**Among cadmium-doped crystals: finding a crystal with a given change in volume per atom**

Among 12 cadmium-doped crystals, we looked for one with a change in volume per atom of 2.690 %, within 0.100 %. The change in volume per atom was calculated with PBEsol in VASP 6.6.1, candidate by candidate.

We started from earlier results. The table gives the distance to the site's neighbours for each candidate.

```
candidate  crystal structure                      defect  mean distance to neighbours (Å)
Al5Mo                 P6_322  Cd-doped, cell of 36 atoms                             2.83
Mn3O4               I4_1/amd  Cd-doped, cell of 28 atoms                             2.14
MgPd5P                P4/mmm  Cd-doped, cell of 28 atoms                             2.81
NiO                     R-3m  Cd-doped, cell of 28 atoms                             2.24
KFeSe2                  C2/c  Cd-doped, cell of 32 atoms                             2.60
TlMo3Te3              P6_3/m  Cd-doped, cell of 28 atoms                             3.51
AlGaSbAs                P3m1  Cd-doped, cell of 48 atoms                             2.68
Ni3Sn               P6_3/mmc  Cd-doped, cell of 24 atoms                             2.63
GaAlAs2                 P3m1  Cd-doped, cell of 36 atoms                             2.59
AlGa3PN3                P3m1  Cd-doped, cell of 32 atoms                             2.19
Ti3Al8Mo                Imm2  Cd-doped, cell of 24 atoms                             2.83
AlGaO3                   R-3  Cd-doped, cell of 40 atoms                             2.20
```

We relied on a trend seen in cadmium-doped crystals. Where the distance to the site's neighbours was larger, the change in volume per atom was mostly smaller. The next candidate was picked on that basis. We started with Cd-doped GaAlAs2. It gave 0.929 %. The value fell short, so we moved to a smaller distance to the site's neighbours. Cd-doped Mn3O4, at 2.14 Å, gave 2.652 %. The crystal matched the target. We stopped here.